## Screening crystals of two elements for a given Fermi velocity

This section searches 14 crystals of two elements for one with a Fermi velocity of 2.6 ×10⁵ m/s within 0.1 ×10⁵ m/s. Each candidate's Fermi velocity is calculated in turn with revPBE, using VASP. Each structure had already been relaxed with PBE, and these calculations were performed on the resulting geometries. The search is guided by the mean atomic mass, which is already known for all candidates:

```
candidate,structure,mean atomic mass (u)
Co3Rh,Cmmm,70
Co3Rh,Cu3Au type,70
NiCu,R-3m,61
NiPt,P4/mmm,127
FeNi3,Cu3Au type,58
InSb,I-4m2,118
Ni2Pd,P-3m1,75
Fe3Pt,Cu3Au type,91
VO2,fluorite,28
Ru3Mo,P-6m2,100
FeSi,rock salt,42
FeNi,C2/m,57
WMo3,P4/mmm,118
Co3Rh,P-6m2,70
```

Previous results show a tendency, within crystals of two elements, for a higher mean atomic mass to go with a higher Fermi velocity. This informs the order in which candidates are examined.

WMo3 is taken first, and its Fermi velocity is 4.7 ×10⁵ m/s. With the value above the target, a candidate with a lower mean atomic mass is needed, and Fe3Pt (91 u) gives 2.9 ×10⁵ m/s. Linear estimate from the last two results: mean atomic mass about 86 u. Closest remaining candidate: Ni2Pd, at 75 u. Result: 2.5 ×10⁵ m/s. This meets the target of 2.6 ×10⁵ m/s to within tolerance, and the search among the crystals ends.